A search over bromine-doped crystals for a given change in volume per atom

Which of these 13 bromine-doped crystals has a change in volume per atom of 1.899 %, within 0.200 %? To find out, I calculate the change in volume per atom for one candidate at a time with r2SCAN in the unnamed code. The table below lists the distance to the site's neighbours for each candidate, taken from earlier calculations.

| candidate | crystal structure | defect | mean distance to neighbours (Å) |
|---|---|---|---|
| AlCdBiTe | R3m | Br-doped, cell of 28 atoms | 2.94 |
| Zn2Cd2SeS3 | P3m1 | Br-doped, cell of 32 atoms | 2.78 |
| AlN | wurtzite | Br-doped, cell of 72 atoms | 2.45 |
| Ag2HgSnSe2S2 | C2 | Br-doped, cell of 32 atoms | 2.91 |
| Na2LiCuSe2 | P-6m2 | Br-doped, cell of 54 atoms | 2.77 |
| HfO2 | P2_1/c | Br-doped, cell of 24 atoms | 2.55 |
| SiO2 | I-42d | Br-doped, cell of 24 atoms | 2.42 |
| AlGaCu2S4 | I-42m | Br-doped, cell of 32 atoms | 2.69 |
| Rb3Cr2Cl9 | P6_3/mmc | Br-doped, cell of 28 atoms | 2.60 |
| In2CuAsSe2 | I-4m2 | Br-doped, cell of 30 atoms | 2.91 |
| C | diamond | Br-doped, cell of 54 atoms | 1.95 |
| NiO | rock salt | Br-doped, cell of 32 atoms | 2.32 |
| GaN | zinc blende | Br-doped, cell of 32 atoms | 2.55 |

For bromine-doped crystals, earlier results suggest that the distance to the site's neighbours and the change in volume per atom mostly move in opposite directions: a larger distance to the site's neighbours tends to mean a smaller change in volume per atom. I chose the candidates with this in mind. First came Br-doped NiO. Its change in volume per atom came out at 5.441 %. The value is too high, so the next choice was Br-doped Zn2Cd2SeS3, whose distance to the site's neighbours is larger at 2.78 Å. It came out at 3.348 %. Since the result is above the target, I moved to a larger distance to the site's neighbours and took Br-doped AlCdBiTe (2.94 Å), which gave 1.231 %. Too low, so the search moved to a smaller distance to the site's neighbours. The next candidate, Br-doped Ag2HgSnSe2S2 with 2.91 Å, gave 2.030 %. That matches the target of 1.899 % within the tolerance, so this is the crystal I was looking for. It took four runs to find it.